Target: a longitudinal speed of sound of 3.3 km/s, within 0.1 km/s, among 10 crystals of space group Cc. Candidates are computed one by one using PBEsol in the unnamed plane-wave code. Listed below is the mean atomic mass of each candidate, already known:

| candidate | mean atomic mass (u) |
|---|---|
| CdAg2SnTe3S | 107.71 |
| HfGe2N4 | 54.25 |
| CdSnAsP | 84.25 |
| NaH3SO5 | 13.81 |
| InCuSeS | 72.35 |
| Al2TeSeS | 58.52 |
| GaIn2AsP2 | 72.71 |
| Ca2MgSe3 | 56.90 |
| TiGeN2O | 32.90 |
| In2SeS2 | 74.55 |

For crystals of space group Cc, earlier results mostly pair a higher mean atomic mass with a lower longitudinal speed of sound, and this guides the search. The search begins with TiGeN2O, at 6.1 km/s. Too high. Next is CdAg2SnTe3S, with the higher mean atomic mass of 107.71 u, giving 3.3 km/s. That matches 3.3 km/s within tolerance, and this crystal is the one looked for, found after two runs.